Target: a density of 5.101 g/cm³, within 0.200 g/cm³. Candidates: 15 crystals that contain lithium. Each is calculated in turn with PBEsol in GPAW. For every candidate the mean atomic mass is known in advance:

<table>
<tr><th>candidate</th><th>mean atomic mass (u)</th></tr>
<tr><td>K5LiSe3 (P-62m)</td><td>48.82</td></tr>
<tr><td>Li2AuCl3 (P-3m1)</td><td>52.87</td></tr>
<tr><td>NaLiTe (P4/nmm)</td><td>52.51</td></tr>
<tr><td>Li2PbAsP (P4mm)</td><td>65.40</td></tr>
<tr><td>LiC (I4_1/acd)</td><td>9.48</td></tr>
<tr><td>Na3LiS4 (P-6m2)</td><td>25.52</td></tr>
<tr><td>LiTiCo6C2 (P4/mmm)</td><td>43.24</td></tr>
<tr><td>NaLiS3 (Cmc2_1)</td><td>25.22</td></tr>
<tr><td>Li3BiS3 (R3c)</td><td>46.57</td></tr>
<tr><td>LiSi (Fd-3m)</td><td>17.51</td></tr>
<tr><td>Li4GaH4 (I4/m)</td><td>11.28</td></tr>
<tr><td>Li2ZnSnS4 (I-4)</td><td>40.78</td></tr>
<tr><td>CaLiTl2 (F-43m)</td><td>113.94</td></tr>
<tr><td>LiZn (P4_2/mmc)</td><td>36.16</td></tr>
<tr><td>LiAlC (half-Heusler)</td><td>15.31</td></tr>
</table>

Among crystals that contain lithium, a higher mean atomic mass has mostly gone with a higher density in earlier results. The choice follows this trend.

The search starts with NaLiS3, which gives 2.140 g/cm³.

Below the target. Li2PbAsP has a higher mean atomic mass, 65.40 u, and gives 5.158 g/cm³.

A match. Search finished after two runs.